Finding the pressure that gives HfNb4N5 (Immm) a chosen density

At what pressure does the density of HfNb4N5 (Immm) reach 9.91 g/cm³, within 0.02 g/cm³? Calculations with PBEsol in Quantum ESPRESSO answer this. The available settings are 0, 5, 10 and 15 GPa. No others can be computed.

Start at 0 GPa. This gives 9.63 g/cm³. So far the result is too low. We know that pressure raises the density. That points to 10 GPa, which gives 9.92 g/cm³. Close enough to the target of 9.91 g/cm³. The search ends after two runs.